## Looking through crystals that contain germanium for a given band gap

Among 13 crystals that contain germanium, which one reaches a band gap of 1.6 eV within 0.1 eV? The band gap is calculated for a single candidate at a time, using PBEsol in VASP 6.6.1. The crystal structures had been relaxed with PBE before these calculations. The table below lists the known mean atomic mass of each candidate.

| candidate | mean atomic mass (u) |
|---|---|
| ZrHfGe2O8 (Pmmm) | 45 |
| Ta2Si3Ge (C2) | 86 |
| Si4GeC5 (R3m) | 25 |
| GeSnC2 (P6_3mc) | 54 |
| SiGeO4 (P2_12_12) | 27 |
| Si3GeSn2 (Cm) | 66 |
| Si5Ge3C4 (Pm) | 34 |
| Co2Ni2Si7Ge (Fmm2) | 42 |
| Si3Ge2 (Cm) | 46 |
| TiPdGe (P-62m) | 76 |
| Si2GeC (R3m) | 35 |
| K2Na2GeSe4 (Fddd) | 57 |
| MgTi2GeO6 (R3) | 29 |

Previous results for crystals that contain germanium point to a simple trend, in which those with a higher mean atomic mass mostly have a smaller band gap. The choice of candidates follows this trend.

We start with K2Na2GeSe4, which gives 1.4 eV.

Too low, so we move to a lower mean atomic mass and try GeSnC2 (54 u). Its result is 1.2 eV.

GeSnC2 takes us further from the target, which the rule of thumb does not predict. The mean atomic mass alone does not decide the outcome, so the search goes on. To bring the result up, we choose Si3Ge2, whose mean atomic mass is lower at 46 u. The calculation gives 0.4 eV.

The result for Si3Ge2 moved away from the target, against the rule of thumb, so the mean atomic mass is not all that counts. We carry on with the search. To bring the result up, we choose SiGeO4, whose mean atomic mass is lower at 27 u. The calculation gives 2.9 eV.

From the last two results, a straight line reaches the target at a mean atomic mass of about 37 u. We take Si2GeC (35 u), the nearest remaining candidate, and get 0.0 eV.

A linear estimate from the last two results places the target near a mean atomic mass of 31 u. The closest remaining candidate is MgTi2GeO6, at 29 u, which gives 1.7 eV.

This is the crystal we were looking for, and the search ends here.